Share of As replaced by Sb needed for a given mean nearest-neighbour distance in Al4AsP3 (R3m)

The aim is to find the share of As replaced by Sb at which Al4AsP3 (R3m) has a mean nearest-neighbour distance of 2.389 Å, within 0.001 Å. Method: r2SCAN in VASP. Runs are possible only at the following settings: 0, 33.3, 66.7 and 100 %.

Starting at 100 % gives 2.400 Å. Starting at the extreme setting left a value that is too high. Every remaining setting lies on one side. The next run uses 66.7 % and gives 2.393 Å.

A straight line through the last two runs reaches the target at about 48 %. The nearest available setting is 33.3 %, which gives 2.386 Å. Neither neighbour is within the tolerance: 33.3 % and 66.7 % bracket 2.389 Å but both miss. Closest: 33.3 %, at 2.386 Å. A straight line between the two gives roughly 48 %.

The table gives every run from this text in the order it was made.

| share replaced (%) | mean nearest-neighbour distance (Å) |
|---|---|
| 100 | 2.400 |
| 66.7 | 2.393 |
| 33.3 | 2.386 |